The aim here is an ionisation energy of 5.247 eV for InI (Cmcm), accurate to 0.006 eV, and the setting to vary is the thickness of a film with (001) faces. All runs use PBEsol in GPAW 26.7.0. We should keep in mind that runs can only be made at the following settings: 7, 9.4, 11.7 and 14.1 Å.

We begin at 9.4 Å and obtain 5.150 eV. The result lies below the target, and one run alone does not tell us the direction. At 7 Å we get 5.246 eV. This is within the tolerance, and the search is complete after two runs.